The search covers 12 films with (110) faces. The goal is a minimum direct gap of 1.019 eV, within 0.100 eV. Each candidate is calculated in turn with LDA in VASP 6.6.1. Earlier calculations give the mean nearest-neighbour distance for each candidate. They are listed below.

```
candidate       crystal structure                     film  mean nearest-neighbour distance (Å)
RbBr(110)               CsCl type                   22.4 Å                               3.4250
ZrSiO4(110)              I4_1/amd                    9.3 Å                               1.7122
MgSiAs2(110)                I-42d                   10.5 Å                               2.3780
Mg2Ge(110)           antifluorite                   13.5 Å                               2.7007
Si6AsN5O3(110)                  –  14 Å, As at the surface                               1.7011
In2Si2O7(110)                C2/m                   15.4 Å                               1.7146
Sb4Te5Se(110)                C2/m                   14.2 Å                               2.8516
SiO2(110)                  rutile                    5.9 Å                               1.6936
Si2N2O(110)                Cmc2_1                    9.3 Å                               1.6473
AgInTe2(110)                I-42d                    9.0 Å                               2.6948
BeSe(110)             zinc blende                    9.0 Å                               2.1663
ScAlN2(110)                P4/mmm                   10.7 Å                               2.0641
```

Earlier results for films with (110) faces show that a larger mean nearest-neighbour distance mostly goes with a smaller minimum direct gap. This guides the choice among the candidates. The search starts with BeSe(110), whose minimum direct gap is 2.804 eV. That is too high. The next candidate has a larger mean nearest-neighbour distance. It is Sb4Te5Se(110), at 2.8516 Å, and it gives 0.193 eV. A linear estimate from the last two results gives a mean nearest-neighbour distance of about 2.6348 Å. The nearest remaining candidate is AgInTe2(110), with 2.6948 Å. Its result is 1.026 eV. Its value meets the target of 1.019 eV. This is the crystal that was looked for.